# Which of the crystals that contain ruthenium has the wanted elastic constant C12: work so far

This search covers 11 crystals that contain ruthenium. The aim is an elastic constant C12 of 160 GPa, with a tolerance of 3 GPa, and the elastic constant C12 is computed with PET-OMAD-S in UPET for one candidate at a time.

We start from the formation energy of each candidate, which earlier calculations provide:

```
candidate             formation energy (eV/atom)
NbAlRu2 (P4/mmm)                         -0.5674
AlRu (NiAs type)                         -0.3599
TaV2RuCN3 (P3m1)                         -0.6376
LaRu2P2 (I4/mmm)                         -1.0818
Ti3Ta3Cu2Ru4 (P-3m1)                     -0.3255
NbAl2Ru3 (P-3m1)                         -0.6580
TiAgPtRu (F-43m)                         -0.1990
LaRu2Si2 (I4/mmm)                        -0.8646
ZrRu (CsCl type)                         -0.6457
ZnRu2Si (P4/mmm)                         -0.3872
CdRuAsP (R3m)                             0.0550
```

A useful guide comes from earlier results for crystals that contain ruthenium: where the formation energy is higher, the elastic constant C12 is mostly higher as well.

Our first calculation was for NbAl2Ru3. Its elastic constant C12 is 140 GPa. That is too low, so the next candidate should have a higher formation energy. We chose ZnRu2Si, whose formation energy is -0.3872 eV/atom, and it gives 180 GPa. The last two results define a straight line that reaches the target at a formation energy of about -0.5226 eV/atom. Among those left, NbAlRu2 is closest (-0.5674 eV/atom), and its result is 159 GPa. The result lies close enough to 160 GPa, which makes this crystal the one we wanted. The search ended after three runs.